The mean nearest-neighbour distance of Mg2SiSnAs4 (I-4) depends on the biaxial strain in the (100) plane. Using PBEsol in VASP 6.6.1, we search for the setting that brings it to 2.450 Å, within 0.001 Å. Runs are available at -2, -1, 0, +1 and +2 % and at no other settings.

The run at 0 % serves as a starting point and gives 2.457 Å. Because the current value is too high and stretching a crystal usually moves its atoms apart, the setting is moved accordingly. The run at -1 % gives 2.450 Å. With this value the target of 2.450 Å is met within the tolerance, and the search is finished.